The objective was a density of 5.5 g/cm³ (tolerance 0.1 g/cm³) for Cu4BiAs3S4 (Pm), adjusted through the share of As replaced by P. Runs were done in UPET with PET-MAD-S 1.6. Runs were restricted to 0, 33.3, 66.7 and 100 %.

A first calculation at 66.7 % returned 5.2 g/cm³. The first value was below the target. A probe at 100 % was made next and yielded 5.0 g/cm³. Reversing direction after the wrong step, a run at 33.3 % yielded 5.3 g/cm³. The change was in the right direction but too small. A run further on, at 0 %, gave 5.5 g/cm³. This was within the tolerance, and the search ended after four runs.